# Finding the right pressure for a chosen lattice parameter a in Zr2PbO3 (P-6m2)

The question here is which pressure brings the lattice parameter a of Zr2PbO3 (P-6m2) to 3.072 Å, within 0.003 Å. We answer it with PBEsol calculations in GPAW. The choice is limited to the settings that can actually be calculated, namely 0, 3, 6 and 9 GPa.

A first calculation at 0 GPa yields 3.131 Å. The value so far is too high. Since pressure usually shortens the lattice parameters, the next setting to try is 3 GPa, which gives 3.108 Å. A straight line through the last two runs reaches the target at about 7.7 GPa. The nearest available setting is 9 GPa, which gives 3.071 Å. That is close enough, and the search ends.